# Screening crystals that contain zinc for a target minimum direct gap

Which of 12 crystals that contain zinc has a minimum direct gap of 1.8 eV, within 0.1 eV? We calculate the minimum direct gap one candidate at a time with HSE06 in VASP 6.6.1. Before the calculations, each crystal structure was relaxed with r2SCAN.

For all candidates, the mean atomic mass is available beforehand:

```
candidate           mean atomic mass (u)
ZnCdSe2 (P3m1)                     83.93
Mg2Zn5O7 (R3m)                     34.82
ZnCdHgSe3 (Imm2)                  102.55
Zn4TeSeS2 (Cm)                     66.53
Mg2ZnO3 (P6_3mc)                   27.00
V2ZnO6 (C2/m)                      29.25
Mg3ZnGe2O8 (R-3m)                  29.40
Zn3Hg3Te5Se (P3m1)                126.24
ZnSiO3 (R3m)                       28.29
ZnCdO2 (Cm)                        52.45
Zn3CdSeS3 (R3m)                    60.46
ZnSnO3 (Pnma)                      46.42
```

For crystals that contain zinc, a smaller minimum direct gap has mostly been found together with a higher mean atomic mass, and the selection relies on this.

1. First, Zn3CdSeS3 is calculated, yielding 2.6 eV.
2. This is too high, so a crystal with a higher mean atomic mass follows: ZnCdSe2, with 83.93 u. It gives 1.7 eV.

No further candidates need to be examined, since this crystal meets the tolerance.